The task is to find the biaxial strain in the (001) plane at which Sc5InN6 (C2/m) has a volume per atom of 11.383 Å³, to within 0.020 Å³. Calculations with PBEsol, performed in Quantum ESPRESSO, provide the answer. Calculations can be carried out only at the following settings: 0, +1, +2 and +3 %.

At +2 %, the calculation yields 11.696 Å³. The value obtained so far is too high. Since stretching a crystal usually gives it more volume, the next run uses +1 %, which gives 11.537 Å³. The last two runs suggest, by a linear estimate, a setting of about 0.0 %. The closest one available is 0 %, and it yields 11.380 Å³. Since this is within the tolerance, the search is complete.